Which of the crystals that contain nickel has the wanted density

Our search covers 10 crystals that contain nickel. The target is a density of 9.5 g/cm³ with a tolerance of 0.1 g/cm³. Each step is one calculation with r2SCAN in VASP 6.6.1. The table below gives the mean atomic mass of each candidate, which is known in advance.

| candidate | structure | mean atomic mass (u) |
|---|---|---|
| Fe5Ni4 | I4/mmm | 57 |
| MnFe2NiPt2 | P4/mmm | 103 |
| ZrNiRuSi2 | I-4m2 | 61 |
| ZrNiSi | Pnma | 59 |
| Co5Ni2Si2Ge2 | P3m1 | 56 |
| Ni2MoSi3 | R3m | 50 |
| NiPdSiGe | Pmm2 | 66 |
| Fe2CoNi4Pd | P4/mmm | 64 |
| In4NiCu7 | P-3m1 | 80 |
| CoNi4Si10 | R-3m | 38 |

We can make use of earlier results for crystals that contain nickel. In those, the mean atomic mass and the density mostly rise together, so a higher mean atomic mass points to a higher density.

We begin with NiPdSiGe. Its density comes out as 8.1 g/cm³.

That is too low, so next we pick a crystal with a higher mean atomic mass: In4NiCu7, at 80 u. It gives 9.1 g/cm³.

Too low. To bring the value up, we move to a higher mean atomic mass. The next candidate is MnFe2NiPt2 with 103 u, and it gives 12.7 g/cm³.

The search ends here without a match. Judging by the results so far and the rule that guided the search, the wanted crystal should have a mean atomic mass between 80 u and 103 u. None of the untried candidates falls in that range. The closest result came from In4NiCu7, at 9.1 g/cm³.